## Finding the share of Ga replaced by Al that gives ScGa3In2N6 (Cm) a chosen lattice parameter b

Using PBE in VASP 6.6.1, we search for the share of Ga replaced by Al at which the lattice parameter b of ScGa3In2N6 (Cm) comes to 3.36 Å, allowing a deviation of 0.01 Å. The calculations cover only the settings 0, 33.3, 66.7 and 100 %.

A first calculation at 100 % returns 3.32 Å. With the first run at the outermost setting and its value too low, all remaining settings lie on a single side. The calculation therefore continues with 66.7 %, which yields 3.34 Å. Drawing a straight line through the last two results, we expect the target at about 33 %. The nearest setting we can use is 33.3 %, which yields 3.36 Å. The result is close enough to the target of 3.36 Å, so no further run is needed.